### Memo: strain along [001] under uniaxial stress needed to reach a target mean nearest-neighbour distance for Ga4Sb3As (P-43m)

To find the strain along [001] under uniaxial stress that brings the mean nearest-neighbour distance of Ga4Sb3As (P-43m) to 2.563 Å (within 0.001 Å), a series of PBEsol calculations was run in GPAW 26.7.0. Runs are available only at -2, -1, 0, +1 and +2 %.

The first run, at 0 %, gives 2.559 Å. Current result: too low. It is known that stretching a crystal usually moves its atoms apart. That points to +2 %, which gives 2.566 Å.

Drawing a straight line through the last two results puts the target near +1.1 %. At +1 %, the nearest setting available, the result is 2.562 Å. That is within tolerance of the target, so the search stops here.

Each run discussed so far appears in the following table, listed in the order it was made.

```
strain (%)  mean nearest-neighbour distance (Å)
0                                         2.559
2                                         2.566
1                                         2.562
```